Finding the right share of Li replaced by Na for a chosen density in Li2Se (antifluorite)

For Li2Se (antifluorite), the aim is a density of 2.722 g/cm³, within 0.010 g/cm³. The question is what share of Li replaced by Na gets there, and PET-OMAD-S calculations in UPET 0.3.1 answer it. The search is confined to 0, 12.5, 50, 87.5 and 100 %, as these are the only settings at which runs can be made.

A first calculation is made at 0 %. It returns 2.932 g/cm³. With the first run at a limit of the range and its value too high, the remaining candidates all lie on one side. Trying 12.5 % next gives 2.867 g/cm³. Going by a straight line through the last two runs, the target should be near 40 %. The nearest setting, 50 %, produces 2.719 g/cm³. Close enough: the search is complete.

The table below lists every run described above, in the order in which it was made.

| share replaced (%) | density (g/cm³) |
|---|---|
| 0 | 2.932 |
| 12.5 | 2.867 |
| 50 | 2.719 |